Screening of crystals that contain calcium by refractive index

Sought: a crystal among 11 crystals that contain calcium whose refractive index is 2.04, within 0.03. The refractive index is obtained with PBEsol in Quantum ESPRESSO 7.5, for one candidate at a time.

Earlier calculations provide the minimum direct gap of every candidate. The values are shown below.

| candidate | structure | minimum direct gap (eV) |
|---|---|---|
| CaC2 | P-1 | 2.3 |
| Ca3AsCl3 | Pm-3m | 1.7 |
| CaBr2 | rutile | 4.4 |
| CaTiO3 | I4/mcm | 2.4 |
| SrCa2N2 | P-3m1 | 1.8 |
| BaCaF4 | R-3m | 6.6 |
| CaTiO3 | cubic perovskite | 2.3 |
| CsCaH3 | cubic perovskite | 2.9 |
| CaCN2 | R-3m | 4.3 |
| CaSiN2 | I-42d | 4.2 |
| CaC2 | I4/mmm | 2.2 |

For crystals that contain calcium, earlier results indicate that the refractive index mostly falls as the minimum direct gap rises. Candidates were therefore chosen on this basis.

The first candidate is CsCaH3, and its refractive index comes out as 1.91.

With the result too low, CaC2 (P-1) is taken next, as its minimum direct gap of 2.3 eV is smaller. It gives 2.05.

The target of 2.04 is matched within the tolerance by this crystal, and the search was closed after two runs.